What biaxial strain in the (001) plane brings the mean nearest-neighbour distance of ZrSi (Pnma) to 2.5740 Å? We accept anything within 0.0040 Å and find it with PET-OMat-S calculations in UPET. The settings we can run are -3, -1.5, 0, +1.5 and +3 %, and those are the only ones available to us.

At +3 %, our first calculation comes out at 2.6294 Å. Here the physics tells us where to go: stretching a crystal usually moves its atoms apart. Our value is too high, so we step to 0 % and get 2.6047 Å. The linear estimate from the last two runs is about -3.7 %. We take -3 %, the nearest setting we have, which gives 2.5491 Å. A straight line through the last two runs reaches the target at about -1.7 %. The nearest setting we can use is -1.5 %, and it gives 2.5767 Å. This result is close enough to the target of 2.5740 Å, which ends the search.

Every run mentioned so far appears in the table below, earliest first.

| strain (%) | mean nearest-neighbour distance (Å) |
|---|---|
| 3 | 2.6294 |
| 0 | 2.6047 |
| -3 | 2.5491 |
| -1.5 | 2.5767 |